# Searching crystals that contain platinum for a given maximum zone-centre phonon frequency without LO shift

The workflow calculates the maximum zone-centre phonon frequency without LO shift of 9 crystals that contain platinum, one at a time. It stops when a result lies within 3.00 cm⁻¹ of 283.58 cm⁻¹. The calculations use LDA in SIESTA 5.4.2. The table below gives the known mean nearest-neighbour distance of each candidate. The values are taken from earlier calculations.

```
candidate              mean nearest-neighbour distance (Å)
PtGe2 (Cmce)                                         2.573
AgPt (WC type)                                       2.740
FeNiPt2 (P2/m)                                       2.597
PtRh3 (Cu3Au type)                                   2.681
PtSb (NiAs type)                                     2.739
AlCuPt (half-Heusler)                                2.447
PdPtTeSe (Pmm2)                                      2.486
PtMoTe4 (P-6m2)                                      2.719
HgPt3 (Cu3Au type)                                   2.811
```

Earlier results for crystals that contain platinum show that those with a larger mean nearest-neighbour distance mostly have a lower maximum zone-centre phonon frequency without LO shift. This guides the choice of candidates. Candidate one is PtRh3. It yields 246.83 cm⁻¹. The value is too low. PtGe2 is calculated next, because its mean nearest-neighbour distance of 2.573 Å is smaller. The result is 247.68 cm⁻¹. The value falls short of the target. A crystal with a smaller mean nearest-neighbour distance is chosen next: AlCuPt, at 2.447 Å. It gives 281.87 cm⁻¹. This crystal is the one that was looked for. The search ends here.